**Search for a target mean nearest-neighbour distance among crystals that contain tellurium**

This entry documents a search among 9 crystals that contain tellurium for a mean nearest-neighbour distance of 2.621 Å (tolerance 0.010 Å), evaluating candidates individually with revPBE+D3(BJ) in Quantum ESPRESSO 7.5.

The following table gives the known mean atomic mass for all candidates.

```
candidate           mean atomic mass (u)
Hg2TeSe (P-4m2)                      152
ZnTe (zinc blende)                    96
BeTe (wurtzite)                       68
BiSbTeSe2 (R3m)                      123
HgTe (zinc blende)                   164
CdTe (wurtzite)                      120
Bi2Te3 (R-3m)                        160
MgTe (wurtzite)                       76
MgTe (zinc blende)                    76
```

In earlier results for crystals that contain tellurium, the mean nearest-neighbour distance was mostly larger when the mean atomic mass was higher. This tendency is used to select among the candidates.

1. The search starts with HgTe, which gives 2.828 Å.
2. To bring the result down, a crystal with a lower mean atomic mass is chosen, namely BiSbTeSe2 at 123 u, and it yields 2.894 Å.
3. BiSbTeSe2 moved the result away from the target, showing that the mean atomic mass is not all that matters. As the result exceeds the target, the next candidate should have a lower mean atomic mass. BeTe, with 68 u, yields 2.400 Å.
4. The straight line through the two most recent results reaches the target at a mean atomic mass of about 93 u. ZnTe, whose mean atomic mass of 96 u is nearest, yields 2.622 Å.

The search therefore ends with this crystal, having required four runs in total.